You wanted to know at which biaxial strain in the (11-20) plane Li2TaNbO6 (R3) has a band gap of 5.44 eV, to within 0.01 eV. I ran HSE06@PBE in GPAW at several settings to find out. The crystal structures were relaxed with PBE before these calculations. For the setting itself, the options are limited to 0, +0.5, +1 and +1.5 %.

I started at +1.5 %, which gave 5.36 eV. Because the starting run was at the edge of the settings and fell short, the candidates narrowed to one side. Running +0.5 % gave 5.41 eV. Drawing a straight line through the last two results puts the target near -0.10 %, so I went to the closest setting, 0 %, and got 5.44 eV. This lands close enough to the target of 5.44 eV, and the search ended after three runs.